### ScNbO4 (Cmmm): finding the strain along [100] under uniaxial stress that gives the wanted band gap

This page records a search for the strain along [100] under uniaxial stress that brings the band gap of ScNbO4 (Cmmm) to 2.09 eV (tolerance 0.01 eV), using PBEsol in VASP 6.6.1. The only settings available for runs are -1.6, -0.8, 0, +0.8 and +1.6 %.

I started at 0 %, which gives 2.13 eV. Since the result is too high and I could not yet tell which way to move, I tried +1.6 %: 2.06 eV. Drawing a straight line through the last two results puts the target near +0.91 %. So next is +0.8 %, giving 2.09 eV. The target of 2.09 eV is met within the tolerance, and the search stops.